The pressure at which ZnCu2GeSe4 (I-42m) reaches a target lattice parameter c

At which pressure does the lattice parameter c of ZnCu2GeSe4 (I-42m) come to 11.192 Å, within 0.020 Å? We determine this with PBE in VASP. The available settings are 0, 2, 4 and 6 GPa, and no others.

At 0 GPa, the first run yields 11.310 Å. The value so far is too high. Since pressure usually shortens the lattice parameters, the next run moves to 4 GPa, which gives 11.095 Å.

A straight line through the last two runs reaches the target at about 2.2 GPa. The nearest available setting is 2 GPa, and it gives 11.195 Å. This lies within the tolerance of the target, so the search ends.

All runs discussed above appear below, listed in the order in which they ran.

| pressure (GPa) | c (Å) |
|---|---|
| 0 | 11.310 |
| 4 | 11.095 |
| 2 | 11.195 |